The candidates are 13 crystals of two elements. The goal is a minimum direct gap of 7.617 eV, within 0.200 eV. We calculate the minimum direct gap of one candidate after another, with r2SCAN in GPAW. For every candidate, the mean atomic mass is already available:

| candidate | structure | mean atomic mass (u) |
|---|---|---|
| GeTe | rock salt | 100.11 |
| CO2 | P4_12_12 | 14.67 |
| CaC2 | C2/m | 21.37 |
| MgC2 | I4/mmm | 16.11 |
| HgSe | P3_121 | 139.78 |
| GaP | Pa-3 | 50.35 |
| NaN3 | P4/mmm | 16.25 |
| Ag2S | Pn-3m | 82.60 |
| CdF2 | rutile | 50.14 |
| MgTe | P6_422 | 75.95 |
| Al2O3 | Cmcm | 20.39 |
| CdCl2 | rutile | 61.10 |
| Si3Ge11 | Cm | 63.08 |

Earlier results for crystals of two elements help here. In these, the minimum direct gap is mostly smaller when the mean atomic mass is higher.

Ag2S is calculated first. Its minimum direct gap is 1.899 eV. The value is too low. A lower mean atomic mass should help, so we try MgC2 (16.11 u). It gives 3.844 eV. This is too low, so we need a lower mean atomic mass. CO2 has 14.67 u. Its result is 7.613 eV. This is the crystal we were looking for.